Using PET-OMat-S in UPET, runs at several settings of the biaxial strain in the (001) plane are made until the density of NiPtSi2 (Pmn2_1) lies within 0.010 g/cm³ of 9.407 g/cm³. The available settings are limited to -2.4, -1.6, -0.8 and 0 %.

We start at 0 %, which gives 9.307 g/cm³. It is known that stretching a crystal usually lowers its density. With the value so far too low, the search moves to -1.6 %, which yields 9.441 g/cm³. The runs at -1.6 % and 0 % lie on either side of the target. At -0.8 %, between them, the value is 9.376 g/cm³. No setting meets the target. The target lies between the results for the neighbouring settings -1.6 % and -0.8 %, but neither is within the tolerance. The closest is -0.8 %, with 9.376 g/cm³. Linear interpolation between the two results reaches 9.407 g/cm³ at about -1.18 %.

The complete sequence of runs described above is given in the following table.

| strain (%) | density (g/cm³) |
|---|---|
| 0 | 9.307 |
| -1.6 | 9.441 |
| -0.8 | 9.376 |